This section determines the share of Ga replaced by Al for which Ga8SbP7 (Cm) has a formation energy of −0.49 eV/atom, with a tolerance of 0.01 eV/atom. The calculations were done with SevenNet at the SevenNet-0 level. Permitted settings for the runs: 0, 12.5, 62.5, 75 and 100 %.

The search starts at 0 %, with a result of −0.37 eV/atom. Run 1 was made at an extreme setting. Its result exceeds the target, which leaves the settings on one side as the only candidates. 12.5 % follows and yields −0.39 eV/atom. A straight line through the last two points meets the target at about 75 %, so the next run is at 75 %, the nearest available setting. It gives −0.52 eV/atom. The linear estimate is 61 %. The next run is therefore at 62.5 %, and it gives −0.49 eV/atom. This meets the target of −0.49 eV/atom within the tolerance, and the search stops here.